# Finding a crystal with a set maximum zone-centre phonon frequency without LO shift among crystals that contain phosphorus

Which of 11 crystals that contain phosphorus has a maximum zone-centre phonon frequency without LO shift of 405.10 cm⁻¹, within 20.00 cm⁻¹? Candidates are calculated one at a time, using PBE in VASP 6.6.1. Earlier calculations supply the volume per atom for each candidate. The table below gives them.

| candidate | volume per atom (Å³) |
|---|---|
| Rb2Na2PBr (P4mm) | 34.0 |
| NbPO5 (P4/nmm) | 12.6 |
| BeAgP (P4/nmm) | 14.6 |
| Al4As3P (Cm) | 22.8 |
| SrP2 (I4/mmm) | 25.4 |
| B4SbAs2P (P-42m) | 14.4 |
| GdPd2P2 (I4/mmm) | 16.9 |
| Al2Ga3AsP4 (Imm2) | 21.4 |
| Ca2PbP2 (P-4m2) | 26.9 |
| Ga2SbAs2P (Imm2) | 26.4 |
| Ga2InSbP2 (P3m1) | 25.7 |

Among crystals that contain phosphorus, a larger volume per atom mostly goes with a lower maximum zone-centre phonon frequency without LO shift. Earlier results show this. The choice of candidate follows it.

The first candidate is Rb2Na2PBr. Its maximum zone-centre phonon frequency without LO shift comes out at 234.62 cm⁻¹.

The result is too low. Next is Ca2PbP2, with a smaller volume per atom (26.9 Å³). It gives 226.55 cm⁻¹.

The result for Ca2PbP2 moved away from the target. This goes against the rule of thumb. The volume per atom alone does not decide the outcome. Since the value is too low, we pick Al4As3P with its smaller volume per atom (22.8 Å³) and obtain 401.58 cm⁻¹.

This is the crystal that was looked for. The search took three runs.